Which of 11 crystals that contain tungsten has a maximum zone-centre phonon frequency without LO shift of 581.6 cm⁻¹, to within 20.0 cm⁻¹? To answer this, candidates are calculated one after another with PET-OMat-S, using UPET 0.3.1.

The search can draw on the mean atomic mass, which is known for each candidate and listed below.

| candidate | mean atomic mass (u) |
|---|---|
| ZrWMo2N4 (P-3m1) | 65.4 |
| TiCo6W (P4/mmm) | 73.2 |
| CuW2 (fluorite) | 143.7 |
| TcWO6 (P4/mmm) | 47.1 |
| W3Si5Ge (Cm) | 85.0 |
| CoWPb2O6 (Fm-3m) | 75.3 |
| HfTiW2N4O4 (Cm) | 59.5 |
| NbW2Si5Ge (Cm) | 74.8 |
| NbW2Si5Sn (Cm) | 80.0 |
| WMoSi4 (P2_1/m) | 65.4 |
| NbWSiC (Pmm2) | 79.2 |

Among crystals that contain tungsten, earlier results indicate that a higher mean atomic mass mostly goes with a lower maximum zone-centre phonon frequency without LO shift. The selection of candidates is guided accordingly.

The search started from W3Si5Ge, for which the calculated maximum zone-centre phonon frequency without LO shift is 416.6 cm⁻¹. Because the result is too low, a candidate with a lower mean atomic mass followed, namely ZrWMo2N4 with 65.4 u. The calculated value is 792.4 cm⁻¹. The last two results, taken on a straight line, point to a mean atomic mass of approximately 76.4 u. This is best matched among the remaining crystals by CoWPb2O6, with 75.3 u. The result was 799.2 cm⁻¹. The result for CoWPb2O6 did not follow the rule of thumb and moved away from the target. The mean atomic mass is therefore not the sole determinant, and the search continues. Since the value exceeds the target, the next candidate was chosen with a higher mean atomic mass. This is NbW2Si5Sn, at 80.0 u, and the result was 392.7 cm⁻¹. The result lies below the target. Accordingly, NbWSiC was selected, whose mean atomic mass of 79.2 u is lower. Its calculation yielded 572.6 cm⁻¹. This crystal is therefore the one sought, and the search is concluded after five runs.